**Screening crystals of space group Cm for a wanted value of formation energy**

I want to find, among 12 crystals of space group Cm, one with a formation energy of −1.2783 eV/atom within 0.0500 eV/atom. Each candidate is calculated separately with PBEsol in Quantum ESPRESSO 7.5. The table lists the mean atomic mass, which I already have for all candidates.

| candidate | mean atomic mass (u) |
|---|---|
| Ga6SbAs2P3 | 65 |
| Sc4GaInN6 | 37 |
| In4As3P | 89 |
| GaIn2Sb3 | 111 |
| Tl5BiSb4 | 172 |
| Pd3Sn2Sb2 | 114 |
| Y3Ga2InN6 | 50 |
| Al3Sb3As4P2 | 67 |
| AlGaAsP | 51 |
| Sc3AlIn3N7 | 43 |
| AlGa5As2N4 | 48 |
| Al3Ga3SbAs3P2 | 58 |

I choose using a trend from earlier results for crystals of space group Cm: where the mean atomic mass is higher, the formation energy is mostly higher as well.

First I calculate AlGa5As2N4: −0.3750 eV/atom.

Too high. I move to a lower mean atomic mass and choose Sc4GaInN6 (37 u), which gives −1.3621 eV/atom.

The straight line through the last two results crosses the target at a mean atomic mass of about 38 u. I therefore calculate Sc3AlIn3N7 (43 u), which gives −0.9580 eV/atom.

After three runs, the results and the rule that guided the search place the wanted crystal at a mean atomic mass between 37 u and 43 u. None of the candidates I have not yet tried has a mean atomic mass in that range, so the search ends without a match. The closest result I obtained was that of Sc4GaInN6, at −1.3621 eV/atom.